For Cs2NaLaCl6 (P4/mmm), we look for the pressure at which the lattice parameter a comes to 7.6899 Å, allowing a deviation of 0.0300 Å. Each run uses PBEsol in GPAW. Calculations are available only at the following settings: 0, 2, 4, 6 and 8 GPa.

We begin at 2 GPa and obtain 7.4653 Å. Physics tells us that pressure usually shortens the lattice parameters. With the current value too low, the search moves to 0 GPa, which gives 7.6905 Å. We have reached the target of 7.6899 Å within the tolerance, so we stop. Between the runs, an interpolation puts exactly 7.6899 Å at roughly 0.01 GPa.